For Mg2SiO4 (Pnma), we need the pressure at which its lattice parameter c comes to 4.7393 Å within 0.0020 Å. We find it with PBEsol runs in GPAW. Runs can only be done at 0, 1.5, 3, 4.5 and 6 GPa.

First, at 0 GPa: 4.7759 Å. It is known that pressure usually shortens the lattice parameters. As the current value is too high, the search moves to 3 GPa and obtains 4.7516 Å. Linearly, the last two runs point to about 4.5 GPa. Running at 4.5 GPa, the nearest available, yields 4.7405 Å. That is close enough to the target of 4.7393 Å, and the search stops here.

For reference, all runs appear in the following table in order of execution.

| pressure (GPa) | c (Å) |
|---|---|
| 0 | 4.7759 |
| 3 | 4.7516 |
| 4.5 | 4.7405 |